WSi2 (I4/mmm): Young's modulus against share of Si replaced by Ge

Target: Young's modulus of WSi2 (I4/mmm) equal to 427.84 GPa ± 6.00 GPa, varying the share of Si replaced by Ge. Method: r2SCAN, run in the unnamed plane-wave code. Calculations are available only at the following settings: 0, 25, 50, 75 and 100 %.

Starting at 0 %, the result is 482.50 GPa. With 25 %, the next run gives 453.30 GPa. This setting was chosen because the first run, made at the outermost available setting, gave a value above the target, which leaves settings on one side only. The linear estimate based on the last two runs is 47 %. At 50 %, the nearest setting available, the result is 424.88 GPa. The deviation from 427.84 GPa is within the tolerance. The search is complete after three runs.